# Selecting from crystals of space group P2/m by transverse speed of sound

This search goes through 12 crystals of space group P2/m to find one whose transverse speed of sound is 1.435 km/s, within 0.090 km/s. Candidates are run one at a time with MACE-MPA-0 in MACE.

The following table gives the known mean atomic mass of each candidate.

<table>
<tr><th>candidate</th><th>mean atomic mass (u)</th></tr>
<tr><td>YScInN3</td><td>48</td></tr>
<tr><td>Ta12AlAgPt2</td><td>169</td></tr>
<tr><td>NbCrMo2N4</td><td>49</td></tr>
<tr><td>YSc2AlN4</td><td>33</td></tr>
<tr><td>NiMo3</td><td>87</td></tr>
<tr><td>Y2Sc2AlInAs6</td><td>72</td></tr>
<tr><td>NaW2S4</td><td>74</td></tr>
<tr><td>IrRu3O8</td><td>52</td></tr>
<tr><td>Mn2Fe3Ni5</td><td>57</td></tr>
<tr><td>BeSnPb2Te4</td><td>132</td></tr>
<tr><td>Li5PCl2</td><td>17</td></tr>
<tr><td>Fe2NiPt</td><td>91</td></tr>
</table>

In earlier results for crystals of space group P2/m, the transverse speed of sound has mostly been lower where the mean atomic mass is higher, so the mean atomic mass serves as a guide for picking candidates.

Our first calculation, for Mn2Fe3Ni5, gives a transverse speed of sound of 3.178 km/s.

The result is above the target. We move to a crystal with a higher mean atomic mass, BeSnPb2Te4 at 132 u, and obtain 1.420 km/s.

That is close enough: BeSnPb2Te4 gives 1.420 km/s. The search took two runs.